We have 11 sheets that contain tungsten, and we want the one whose electron affinity comes to 4.27 eV, give or take 0.04 eV. Each candidate gets its own LDA calculation in GPAW 26.7.0. One thing to keep in mind is that the structures were relaxed with PBE+D3(BJ) before these calculations were done. Here is the band gap for each candidate, known from earlier calculations:

```
candidate          form  band gap (eV)
WMoSe4         3 layers            0.9
WSe2       single layer            1.6
W2TeSe3        2 layers            1.0
WMoTeSe3       2 layers            1.1
WMoO4          2 layers            0.9
W3MoS8     single layer            1.8
W2MoS6     single layer            1.9
WMo2Se2S4  single layer            1.7
WS2            5 layers            0.9
WMoS4          3 layers            0.9
Au2WS4         3 layers            0.7
```

Earlier results give a useful rule for sheets that contain tungsten: where the band gap is larger, the electron affinity is mostly smaller. We let this guide the choice. We start with Au2WS4, and its electron affinity comes out as 4.55 eV. The result exceeds the target, so a larger band gap is needed. WMoSe4 has 0.9 eV and gives 4.27 eV. This is the one, so we stop the search here.